### A target maximum zone-centre phonon frequency without LO shift among crystals of space group Imm2

Calculations with PET-OMat-S in UPET search 11 crystals of space group Imm2 for a maximum zone-centre phonon frequency without LO shift of 195.9 cm⁻¹, within 7.0 cm⁻¹. One candidate is calculated at a time. The table below gives the known mean atomic mass of every candidate.

```
candidate   mean atomic mass (u)
Cs2MnFeS4                     63
Nb2GeS                        73
TaNbMo2                      116
FeCoPd                        74
YScBN3                        31
TaNbMo2P4                     74
In3Sb2P                      103
MgZn4Te4Se                    88
GaIn4P5                       68
Ge5SnPb4                     131
CdHg2S3                      102
```

Earlier results for crystals of space group Imm2 show that those with a higher mean atomic mass mostly have a lower maximum zone-centre phonon frequency without LO shift. This trend guided the choice of candidates. TaNbMo2 is calculated first. Its maximum zone-centre phonon frequency without LO shift comes out as 244.4 cm⁻¹. The value is too high. The search moves to a higher mean atomic mass. Ge5SnPb4, with 131 u, gives 196.1 cm⁻¹. This crystal is therefore the one sought.